### Screening films with (101) faces for a target work function

The target is a work function of 3.91 eV, within 0.06 eV, among 16 films with (101) faces. The work function is obtained for one candidate at a time from PBEsol calculations in Quantum ESPRESSO 7.5.

The mean nearest-neighbour distance of each candidate is known from earlier calculations and is listed below.

| candidate | crystal structure | film | mean nearest-neighbour distance (Å) |
|---|---|---|---|
| Hg(101) | – | 12 Å, Hg at the surface | 3.15 |
| BaCr2As2(101) | I4/mmm | 7.6 Å | 2.57 |
| TaP4(101) | P4/mmm | 8.1 Å | 2.25 |
| RhPb2(101) | I4/mcm | 8.8 Å | 2.76 |
| CuO(101) | P4_2/mmc | 15.1 Å | 1.89 |
| PtPb4(101) | P4/nbm | 4.4 Å | 2.76 |
| CoNiSi4(101) | P4/mmm | 6.2 Å | 2.27 |
| Zr2Rh(101) | I4/mcm | 6.3 Å | 2.66 |
| TlCu2Se2(101) | I4/mmm | 3.7 Å | 2.46 |
| RbFe2As2(101) | I4/mmm | 3.6 Å | 2.54 |
| Al4CuRu(101) | P4/mmm | 6.7 Å | 2.44 |
| SrCo2P2(101) | I4/mmm | 3.5 Å | 2.30 |
| BaRu2As2(101) | I4/mmm | 11.8 Å | 2.59 |
| Zr2Si(101) | I4/mcm | 6.2 Å | 2.70 |
| PtO(101) | P4_2/mmc | 10.7 Å | 2.00 |
| Cd(101) | I4/mmm | 13.9 Å | 2.98 |

Earlier results for films with (101) faces show that those with a larger mean nearest-neighbour distance mostly have a smaller work function. This guides the choice of candidates. The first candidate is Zr2Si(101), whose work function comes out as 3.34 eV. With the value too low, TlCu2Se2(101) is chosen next for its smaller mean nearest-neighbour distance of 2.46 Å. Its result is 5.20 eV. A straight line through the last two results puts the target at a mean nearest-neighbour distance of about 2.63 Å. Zr2Rh(101) comes nearest among those left, at 2.66 Å. It gives 3.93 eV. Having reached the target after three runs, the search ends with this crystal.